At which biaxial strain in the (11-20) plane would the in-plane stress of TaVC2 (P-6) come to -3.198 GPa, within 0.600 GPa? This was determined by PBE calculations in VASP. The workflow allowed runs at -2.4, -1.2, +1.2 and +2.4 % and at no other settings.

At +2.4 %, the first run gave 6.460 GPa. The current value was too high, and more stretching needs more tensile stress. Accordingly, +1.2 % was chosen as the next setting. Its run gave 3.984 GPa. A linear estimate from the last two runs put the target at about -2.3 %, so the next run was made at the nearest available setting, -2.4 %. It gave -5.963 GPa. From the last two runs, a linear estimate placed the target near -1.4 %. The nearest available setting, -1.2 %, gave -3.113 GPa. The tolerance was met at this point, and the search ended.